The search concerns which of 8 crystals of space group Cmmm that contain platinum has a transverse speed of sound of 1.62 km/s to within 0.01 km/s. Candidates are evaluated one by one using SevenNet-l3i5 in SevenNet.

Below, the candidates are given with the volume per atom known from earlier calculations.

```
candidate   volume per atom (Å³)
LaZnPt4                   18.825
Mn2Ni9Pt                  11.419
Mn3Zn4Pt                  13.925
LaNiPt4                   18.188
ThLaPt4Si4                18.366
AlCu2Pt                   13.603
LaZn2Pt3                  18.659
LaNi2Pt3                  17.317
```

The choice of candidates is guided by earlier results for crystals of space group Cmmm that contain platinum, in which those with a larger volume per atom mostly show a lower transverse speed of sound.

The search begins with LaZn2Pt3, for which a transverse speed of sound of 1.71 km/s is calculated.

A larger volume per atom is sought next because the value is too high, and LaZnPt4, with a volume per atom of 18.825 Å³, gives 1.62 km/s.

This crystal is therefore the one sought, and the search was ended after two runs.